Here the biaxial strain in the (0001) plane serves as the setting to be tuned. The goal is a band gap of 2.49 eV for GaAlN2 (P3m1), within 0.01 eV, as calculated with PBEsol in FLEUR. The geometries used here come from an earlier relaxation with PBE. Each calculation must use one of the settings -1.5, -0.75, 0, +0.75 and +1.5 %. Settings outside this list are not available.

The search begins at 0 %, which gives 2.63 eV. Since the value is too high and one run gives no direction, the next run is at +1.5 %. It yields 2.49 eV. This result lies within the tolerance, so the search ends here.